The question is which of 9 sheets that contain sulfur has an ionisation energy of 6.515 eV, within 0.030 eV. I calculated the ionisation energy with r2SCAN in GPAW, one candidate at a time. For the geometries, I used structures that had already been relaxed with r2SCAN+D3(BJ), a different method.

These are the band gap values from earlier calculations, one per candidate:

| candidate | form | band gap (eV) |
|---|---|---|
| MoS2 | single layer | 1.7 |
| Pt2SnSe4S2 | 2 layers | 1.5 |
| MnS2 | 2 layers | 0.6 |
| Hf2TeSeS2 | single layer | 0.4 |
| PtSnS4 | single layer | 1.4 |
| GaS | single layer | 2.8 |
| HfS2 | single layer | 1.7 |
| GeSnS4 | 2 layers | 1.6 |
| ZrHfS4 | 2 layers | 1.5 |

Earlier results for sheets that contain sulfur show that a larger band gap mostly goes with a higher ionisation energy, so that's a useful guide for picking the next candidate.

Starting with Pt2SnSe4S2, the calculated ionisation energy is 6.026 eV.

Since the result is below the target, I picked a crystal with a larger band gap, MoS2 with 1.7 eV, and got 6.136 eV.

Too low means going to a larger band gap. For GaS (band gap 2.8 eV) the result is 6.496 eV.

This crystal fits 6.515 eV, which means the search is over after three runs.